Problem: from 11 crystals that contain copper, find a crystal with a mean nearest-neighbour distance of 2.511 Å (tolerance 0.020 Å). The mean nearest-neighbour distance is computed with PET-OMat-S in UPET for one candidate at a time.

The mean atomic mass of each candidate is already known and listed below.

```
candidate	structure	mean atomic mass (u)
CoCu2Ag	P2/m	73
AlCoCu2	P3m1	53
AlNiCuW	P4mm	83
Ti2CuS4	spinel	41
MgCuO3	R-3	27
Cu3SbTe4	I-42m	103
Mn2Al4CoCu	Pmmm	43
Ni4CuAuSn2	R-3m	92
Mn3CuC	Pm-3m	48
CuRh	NiAs type	83
Mn3CuAg2	P3m1	74
```

Earlier results for crystals that contain copper show that those with a higher mean atomic mass mostly have a larger mean nearest-neighbour distance. This guides the choice of candidates.

We start with CoCu2Ag, which gives 2.629 Å. The last value is too high. Choosing a lower mean atomic mass leads to AlCoCu2, with a mean atomic mass of 53 u, which gives 2.502 Å. Since this value is within the tolerance of the target, the crystal is the one sought, found after two runs.